I wanted to find, among 11 crystals of four elements, one with an effective electron mass of 0.20 mₑ give or take 0.02 mₑ. Each candidate was calculated in turn with PBE in VASP 6.6.1. Here is the band gap for each candidate, taken from earlier calculations:

<table>
<tr><th>candidate</th><th>band gap (eV)</th></tr>
<tr><td>ZnCd2Te2Se (P3m1)</td><td>0.4</td></tr>
<tr><td>Mg3Zn4CdSe8 (P3m1)</td><td>1.4</td></tr>
<tr><td>BaSc2Si2O8 (P-3c1)</td><td>4.5</td></tr>
<tr><td>MgH2SeO5 (C2/c)</td><td>3.4</td></tr>
<tr><td>Sr2HfTiO6 (Fm-3m)</td><td>2.5</td></tr>
<tr><td>Sc3AlGa4S12 (R3)</td><td>1.3</td></tr>
<tr><td>HfZn4SnO8 (P2/m)</td><td>1.6</td></tr>
<tr><td>LiGeBO4 (I-4)</td><td>4.5</td></tr>
<tr><td>YScGaN3 (I4mm)</td><td>0.6</td></tr>
<tr><td>InCuGeS4 (I-4)</td><td>1.1</td></tr>
<tr><td>K2Si2Ge2O7 (P-3m1)</td><td>3.6</td></tr>
</table>

Earlier results for crystals of four elements suggest that the effective electron mass is mostly larger when the band gap is larger. That guided my choice.

I started with MgH2SeO5, which gives 0.57 mₑ. Since the value is too high, the next choice is InCuGeS4, whose band gap is smaller at 1.1 eV. The result is 0.20 mₑ. So this is the crystal I was looking for.